The task is to find the biaxial strain in the (0001) plane at which W2MoO9 (P-3m1) has a volume per atom of 13.83 Å³, within 0.01 Å³. I use PET-MAD-S 1.6 calculations in UPET for it. Keep in mind that the setup allows -0.75, 0, +0.75 and +1.5 % and nothing else.

At 0 %, the first run comes out at 13.65 Å³. The value so far is too low. Since stretching a crystal usually gives it more volume, I move to +0.75 %, which gives 13.74 Å³. Going by a straight line through the last two points, the target lies at about +1.50 %. So I take +1.5 %, the nearest setting, which gives 13.83 Å³. That result is close enough to 13.83 Å³, and the search ends after three runs.